The search looks among 16 crystals that contain oxygen for one with a transverse speed of sound of 2.6 km/s, within 0.1 km/s. Candidates are calculated one by one with LDA in VASP.

For each candidate, the volume per atom is known from earlier calculations:

```
candidate	structure	volume per atom (Å³)
MgZn2CdO4	P-4m2	12.40
Mg2SiGeO6	R3	9.05
InCuO2	P6_3/mmc	13.28
CuScO2	R-3m	12.23
AlInO3	R32	10.33
BaScO2F	P4/mmm	13.77
ZrGeO4	Cmmm	10.90
BaSrO2	P-6m2	17.63
MgP2O6	C2/m	10.76
Li2TaSbO6	R3	10.15
Ba2Pt3O8	R-3m	15.19
NaTaSO2	P4/mmm	14.93
Mg3ZnO4	Pm-3m	9.13
Ba4Zr3HfO12	Im-3m	14.31
ScGaIn2O6	R3	11.38
CaZnO2	P3m1	13.94
```

Earlier results for crystals that contain oxygen show that those with a larger volume per atom mostly have a lower transverse speed of sound. This trend guided the choice of candidates.

1. BaScO2F comes first and gives a transverse speed of sound of 3.9 km/s.
2. The result exceeds the target. BaSrO2, whose volume per atom is larger at 17.63 Å³, follows and gives 2.6 km/s.

The crystal matches the target of 2.6 km/s. The search ends after two runs.